### Searching crystals that contain germanium for a target effective hole mass

The aim is to find, among 13 crystals that contain germanium, a crystal whose effective hole mass comes to 0.25 mₑ within 0.04 mₑ. The effective hole mass of one candidate at a time is calculated with rev-vdW-DF2 in CP2K. Values of the band gap for all candidates, taken from earlier calculations, appear in the following table.

```
candidate           band gap (eV)
Ge8TeSe5S2 (Pm)              0.66
GeSnSe2 (Pmn2_1)             0.50
GeO2 (P4_12_12)              3.21
Ge3SnTeSe3 (Pm)              0.55
Ge8Se7S (Pm)                 0.76
Si3Ge7 (R3m)                 0.31
GeSnTeSe (Pmn2_1)            0.38
GeSnS2 (Pmc2_1)              1.02
Hf2GeN4 (R3m)                0.42
GeBi2Sb2Te7 (P3m1)           0.30
HfGe5N8 (I-4)                1.19
Ge3SnTe2Se2 (Pm)             0.43
ScGe2SbS5 (P3m1)             0.67
```

Earlier results for crystals that contain germanium show that those with a larger band gap mostly have a larger effective hole mass, and this guided the choice of candidates.

Calculating Si3Ge7 first yields an effective hole mass of 0.06 mₑ. To bring the value up, the search turns to Ge3SnTeSe3, which has a larger band gap of 0.55 eV. Its result is 0.37 mₑ. Drawing a straight line through the two most recent results places the target near a band gap of 0.46 eV. The nearest remaining candidate is Ge3SnTe2Se2 (0.43 eV), which yields 0.25 mₑ. That result matches the target of 0.25 mₑ, so this crystal is the one that was sought.